## Mean nearest-neighbour distance of Ni3Sn2Sb2 (C2/m) as a function of biaxial strain in the (100) plane

At which biaxial strain in the (100) plane does the mean nearest-neighbour distance of Ni3Sn2Sb2 (C2/m) equal 2.547 Å, within 0.002 Å? PET-OMAD-S calculations in UPET 0.3.1 are used to answer this. Runs are available at -2, -1, 0, +1 and +2 % and at no intermediate or further settings.

The run at -1 % is the first and gives 2.560 Å.

The result so far is too high. Since stretching a crystal usually moves its atoms apart, the next run used -2 %, which gave 2.548 Å. The result is within the tolerance, which ends the search. In total, two runs were needed.